Our goal here: a Drude plasma energy of 8.971 eV for ZrN (rock salt), within 0.010 eV, by choosing the right biaxial strain in the (001) plane. All runs are done with PBE in VASP. The available settings are -2.25, -1.5, -0.75 and 0 %. Nothing in between can be computed.

Our starting point is 0 %, with a result of 8.715 eV. The first run used the setting at one end of the range, and its result was too low. That leaves only the settings on one side, so the next run uses -1.5 %, which gives 8.889 eV. A straight line through the last two runs reaches the target at about -2.21 %. The nearest setting available is -2.25 %, which gives 8.974 eV. The result lies within the tolerance, which completes the search.